The question is which of 12 crystals of two elements reaches a transverse speed of sound of 3.0 km/s, with a tolerance of 0.1 km/s. Candidates are calculated individually with PET-OMat-S in UPET.

The table lists the volume per atom of each candidate, taken from earlier calculations.

```
candidate,volume per atom (Å³)
NiSi (P2_13),11.43
Ge5Pb3 (Pmm2),30.76
InPt (CsCl type),18.28
Ni2Pd (P-3m1),12.49
Pd5Pt3 (I4/mmm),15.34
Cu3Ru (R-3m),12.51
Co4B3 (C2/c),8.27
Mg3Bi2 (P-3m1),28.66
CrFe3 (P-6m2),10.58
Ni5Ir3 (Cmm2),12.33
Cu3Pt (Cu3Au type),12.84
Mg5Ag3 (Amm2),19.64
```

The candidates are crystals of two elements. For such crystals of two elements, earlier results link a larger volume per atom with a lower transverse speed of sound in most cases. The choice relies on this link.

The first candidate is Ge5Pb3, with a transverse speed of sound of 1.3 km/s.

To bring the value up, Pd5Pt3 is calculated next, with a smaller volume per atom of 15.34 Å³. It yields 1.8 km/s.

The result is too low, so the next candidate has a smaller volume per atom: Co4B3, at 8.27 Å³. It gives 3.5 km/s.

On a linear estimate, the target corresponds to a volume per atom of about 10.35 Å³. Among the candidates not yet tried, CrFe3 is closest with 10.58 Å³. Its result is 3.3 km/s.

Fitting a straight line to the last two points gives a target volume per atom near 14.04 Å³. Cu3Pt, with 12.84 Å³, is the nearest candidate left and gives 2.2 km/s.

Joining the two most recent results by a straight line indicates a volume per atom of about 11.20 Å³. Among those left, NiSi (11.43 Å³) lies nearest and gives 2.5 km/s.

Result of the search: no match. To meet the target of 3.0 km/s, the wanted crystal should have a volume per atom between 10.58 Å³ and 11.43 Å³, judging from the computed values and the rule used to choose candidates. No untried candidate lies in this range. The best result was 3.3 km/s, for CrFe3.